The question was at which pressure the volume per atom of Co2Ge (P6_3/mmc) reached 11.0 Å³, within 0.1 Å³. We answered it with rev-vdW-DF2 calculations in CP2K. The available settings were 0, 5, 10 and 20 GPa. No others could be used.

We started at 0 GPa. The result was 11.5 Å³. Pressure lowers the volume per atom. The value so far was too high, so this fixed the side to search. We ran 10 GPa and obtained 11.0 Å³. That fell within the tolerance. No further run was needed.